For Si3Ge2Sn3C4 (Cm), the mean nearest-neighbour distance depends on the biaxial strain in the (001) plane. This search finds the biaxial strain in the (001) plane that gives a mean nearest-neighbour distance of 2.0610 Å, within 0.0008 Å. The calculations are done with PBEsol in VASP. Only the settings 0, +1, +2 and +3 % are available for runs.

Run one uses 0 %. It yields 2.0511 Å. The value so far is too low. Since stretching a crystal usually moves its atoms apart, the next setting is taken from the side this points to. That setting is +2 %. It gives 2.0609 Å. This value lies within the tolerance. The search is complete after two runs.